At which biaxial strain in the (001) plane does the maximum atomic spin moment of ScMnNi2P2 (Pmn2_1) come to 3.06 μB, within 0.02 μB? We settle this by calculations with PBEsol in Quantum ESPRESSO. Calculations are available only at the following settings: 0, +1, +2 and +3 %.

Starting at +3 %, the result is 3.27 μB. Starting at the limit of the range, the first run gave too high a value. The remaining settings all lie on one side of it. Of these, +2 % comes next. Its run gives 3.18 μB. From a linear estimate based on the last two runs, the target should be reached near +0.7 %. The closest setting we can use is +1 %, and it yields 3.05 μB. That is close enough to the target of 3.06 μB, and the search stops.